Searching among crystals that contain molybdenum for a wanted mean nearest-neighbour distance

My aim was to find a crystal among 11 crystals that contain molybdenum with a mean nearest-neighbour distance of 2.4416 Å, allowing a deviation of 0.0100 Å. Each candidate was calculated separately with rev-vdW-DF2 in VASP.

The candidates and their known mean atomic mass are given in the following table.

| candidate | structure | mean atomic mass (u) |
|---|---|---|
| TaMoS4 | P-3m1 | 67.52 |
| W3MoTe8 | Imm2 | 139.02 |
| TaMoSe4 | Pm | 98.80 |
| TaMo3S8 | Imm2 | 60.44 |
| WMoTe3S | Pmc2_1 | 115.77 |
| HfMoTeSe3 | P3m1 | 106.49 |
| VWMo2S8 | P-6m2 | 56.93 |
| Mo4Te5Se3 | Cm | 104.89 |
| TiMoC | P3m1 | 51.94 |
| Mo4Te5SeS2 | Pm | 97.07 |
| PtMoSe4 | P3m1 | 101.15 |

Among crystals that contain molybdenum, a higher mean atomic mass mostly goes with a larger mean nearest-neighbour distance, according to earlier results. This helped me decide which candidate to try.

I began the search with HfMoTeSe3 and obtained 2.6462 Å. This was too high, so I chose a crystal with a lower mean atomic mass next: TaMoS4, whose mean atomic mass is 67.52 u. It gave 2.4427 Å. That meets the target of 2.4416 Å within the tolerance, so this is the crystal I wanted, found after two runs.